We look for the biaxial strain in the (11-20) plane that brings the band gap of WTeO6 (P6/mmm) to 0.14 eV, within 0.04 eV, calculating each setting with r2SCAN in VASP 6.6.1. Only the settings -1.2, 0, +1.2 and +2.4 % are available, so the search is limited to these values.

First setting: 0 %. Result: 0.78 eV. That is too high. One run does not show which way to go, so a second run follows at +2.4 %. It gives 0.17 eV. This meets the target of 0.14 eV within the tolerance. The search is complete.